Out of 11 crystals that contain indium, we want the one with an effective electron mass of 0.48 mₑ, within 0.02 mₑ. Calculations use r2SCAN in VASP 6.6.1 and treat one candidate at a time.

From earlier calculations we have the following values of minimum direct gap for the candidates.

```
candidate           minimum direct gap (eV)
ScAl2InN4 (I-4m2)                     2.578
YScIn2N4 (C2/m)                       2.411
YSc5In2N8 (R3m)                       1.679
In2HgS4 (I-4)                         1.553
In8As5P3 (P2)                         0.418
In3AgP2Se2 (P-4m2)                    0.425
InAlN2 (R3m)                          1.244
In3As2P (Cmc2_1)                      0.452
ScAlIn2O6 (R3)                        3.226
Sc2Al3In2N7 (R3m)                     1.956
Al2Ga2InN5 (Cm)                       2.133
```

For crystals that contain indium, earlier results suggest a simple rule: a larger minimum direct gap usually means a larger effective electron mass. We let this rule steer the search. Starting with Sc2Al3In2N7, we find an effective electron mass of 0.59 mₑ. That is too high, so the next candidate has a smaller minimum direct gap: In2HgS4, with 1.553 eV. It gives 0.19 mₑ. Drawing a straight line through the last two results, we expect the target at a minimum direct gap of roughly 1.845 eV. We take YSc5In2N8 (1.679 eV) and obtain 0.49 mₑ. The search ends here, since this is the crystal we wanted.